## Search over biaxial strain in the (0001) plane for a prescribed mean nearest-neighbour distance of Bi2Se (P-3m1)

The biaxial strain in the (0001) plane is varied until the mean nearest-neighbour distance of Bi2Se (P-3m1) equals 3.005 Å to within 0.001 Å. Each run is a calculation with r2SCAN+D3(BJ) in VASP 6.6.1. Runs can be carried out at -0.5, 0, +0.5 and +1 % only.

The search begins at +1 %, where the result is 3.007 Å. At this stage the result is too high. It is known that stretching a crystal usually moves its atoms apart. The search therefore moves to 0 %, where the calculated value is 3.002 Å.

The straight line through the two latest results crosses the target at about +0.60 %. Accordingly, the next run is made at +0.5 %, the closest available setting. It gives 3.005 Å. This is sufficiently close to 3.005 Å, and the search concludes at this point.